For SiGe2Pb (P3m1), which biaxial strain in the (11-20) plane brings the volume per atom to 26.087 Å³, within 0.040 Å³? We calculate it with MACE-MPA-0, using MACE 0.3.16. The settings we can actually compute are -3, -2, -1 and 0 %, and no others.

We start at 0 % and get 26.633 Å³. The value so far is too high. Since stretching a crystal usually gives it more volume, the next setting to try is -1 %, and it gives 26.349 Å³. Fit a straight line to the last two results and the target lands at roughly -1.9 %. At -2 %, the nearest setting, we get 26.079 Å³. The result matches 26.087 Å³ within the tolerance, which ends the search after three runs.